At what biaxial strain in the (001) plane does ScAlO3 (C2/m) reach a volume per atom of 10.355 Å³, to within 0.020 Å³? Calculations with PBE in Quantum ESPRESSO answer this. Any answer must be taken from the settings that can actually be run, which are -2.25, -1.5, -0.75 and 0 %.

A first calculation at 0 % yields 10.660 Å³. So far the result is too high, and we know that stretching a crystal usually gives it more volume. That points to -1.5 % as the next setting. It gives 10.456 Å³. From a straight line through the last two runs, the target should lie near -2.24 %. A run at -2.25 %, the nearest setting on offer, gives 10.350 Å³. That is close enough to the target of 10.355 Å³, and the search stops after three runs.